## A minimum direct gap to order: choosing from crystals that contain arsenic

The task: find among 11 crystals that contain arsenic one whose minimum direct gap is 1.60 eV, within 0.04 eV. I worked through the candidates one at a time with PBE+D3(BJ) in Quantum ESPRESSO.

I started from earlier calculations, which provide the formation energy of every candidate, as listed below.

| candidate | formation energy (eV/atom) |
|---|---|
| AlB5As3N3 (C2) | −0.15 |
| LiAsO2 (P4mm) | −1.34 |
| AlAs (zinc blende) | −0.42 |
| As2Se3 (R-3m) | −0.13 |
| SrPbAsBr (Pmm2) | −0.83 |
| Na2Be2SbAs (P-6m2) | −0.22 |
| As2Se3 (C2/m) | −0.12 |
| InBAsN (P-6m2) | 0.50 |
| AlB5As6 (P-62m) | 0.49 |
| GeAsSe (Pnna) | −0.14 |
| AlIn2As2P (I-4m2) | −0.25 |

For crystals that contain arsenic, earlier results show a clear tendency: a higher formation energy mostly comes with a smaller minimum direct gap. I let this guide the choice.

The first candidate is SrPbAsBr, and its minimum direct gap comes out as 1.10 eV.

Since the value is too low, I chose LiAsO2, with a formation energy of −1.34 eV/atom, which is lower. The result is 1.57 eV.

This crystal fits the target of 1.60 eV, and I stopped there after two runs.